Among 14 crystals of space group I-42m, a crystal with a maximum zone-centre phonon frequency without LO shift of 430 cm⁻¹ ± 20 cm⁻¹ is sought. Candidates are calculated one by one with PET-OMAD-S in UPET 0.3.1. Table: mean nearest-neighbour distance of the candidates, from earlier calculations.

| candidate | mean nearest-neighbour distance (Å) |
|---|---|
| Cs2HgSnTe4 | 3.0358 |
| K2HgSnTe4 | 2.9984 |
| GaAl3N4 | 1.9009 |
| CaRu4Sn6 | 2.6479 |
| Ag3AsS4 | 2.3271 |
| Al4SbAs3 | 2.4859 |
| CsAg2SbTe4 | 2.8834 |
| In4SbAs2P | 2.6087 |
| Zn2AlCuS4 | 2.2814 |
| Al4SbAsP2 | 2.4355 |
| AlGa2InAs4 | 2.4774 |
| CdCu2SnSe4 | 2.4468 |
| Cu2HgSiS4 | 2.2325 |
| Rb3VO8 | 1.8225 |

Earlier results for crystals of space group I-42m show that those with a larger mean nearest-neighbour distance mostly have a lower maximum zone-centre phonon frequency without LO shift. This guides the choice of candidates. Run 1: Rb3VO8, maximum zone-centre phonon frequency without LO shift 936 cm⁻¹. Since the result exceeds the target, the search turns to CaRu4Sn6, whose mean nearest-neighbour distance is larger, at 2.6479 Å. Its result is 272 cm⁻¹. From the last two results, a linear estimate places the target at a mean nearest-neighbour distance of about 2.4515 Å. The candidate nearest to this is CdCu2SnSe4, with a mean nearest-neighbour distance of 2.4468 Å. It gives 222 cm⁻¹. With CdCu2SnSe4, the result moved away from the target instead of toward it. The mean nearest-neighbour distance alone does not decide, and the search is continued. Since the result falls short of the target, the search turns to Cu2HgSiS4, whose mean nearest-neighbour distance is smaller, at 2.2325 Å. Its result is 503 cm⁻¹. A straight line through the last two results puts the target at a mean nearest-neighbour distance of about 2.2882 Å. Of the remaining candidates, Zn2AlCuS4 comes nearest (2.2814 Å). It gives 426 cm⁻¹. This meets the target within the tolerance, and the search among the crystals ends here.